Which thickness of a film with (100) faces gives Sn (I4_1/amd) the wanted surface energy

This search looks for the thickness of a film with (100) faces at which the surface energy of Sn (I4_1/amd) comes to 0.367 J/m², within 0.002 J/m², using PET-OMat-S in UPET 0.3.1. The available runs cover 5.9, 8.9, 11.9 and 14.8 Å and no other settings.

A first run at 5.9 Å returns 0.277 J/m². The opening run at the extreme setting falls short of the target. This leaves settings on one side only, and 11.9 Å comes next, with a result of 0.366 J/m². This lies within the tolerance of the target, so the search ends here.